### Searching crystals that contain silicon for a given maximum zone-centre phonon frequency without LO shift

The question is which of 11 crystals that contain silicon has a maximum zone-centre phonon frequency without LO shift of 483 cm⁻¹, within 20 cm⁻¹. I calculated the maximum zone-centre phonon frequency without LO shift one candidate at a time with PET-OMat-S in UPET.

Earlier calculations give the mean nearest-neighbour distance of each candidate, listed in the table below.

| candidate | mean nearest-neighbour distance (Å) |
|---|---|
| NbVSiN (R3m) | 2.215 |
| Ti4NiPt3Si8 (Pm) | 2.442 |
| Co7IrSi4 (Pmm2) | 2.328 |
| Nb3Si3C5 (Cm) | 1.940 |
| Pd3Pt2IrSi3 (Pm) | 2.426 |
| ZrTa2Si6 (C222) | 2.604 |
| Zr3Si3N8 (R3) | 1.813 |
| HfWSi (P3m1) | 2.548 |
| SiGe2P4 (P2_1/m) | 2.309 |
| SiC3 (P3m1) | 1.653 |
| BaZrInSi2 (Cmmm) | 2.785 |

In earlier results for crystals that contain silicon, the ones with a larger mean nearest-neighbour distance mostly had a lower maximum zone-centre phonon frequency without LO shift, which is what I used here.

First I calculated Zr3Si3N8 and got 889 cm⁻¹. With the value too high, the next candidate is Pd3Pt2IrSi3, with a larger mean nearest-neighbour distance (2.426 Å). It yields 386 cm⁻¹. Linearly, the last two results point to a mean nearest-neighbour distance of about 2.308 Å. The nearest remaining crystal is SiGe2P4 with 2.309 Å. It comes out at 471 cm⁻¹. So this crystal is the answer, after three runs.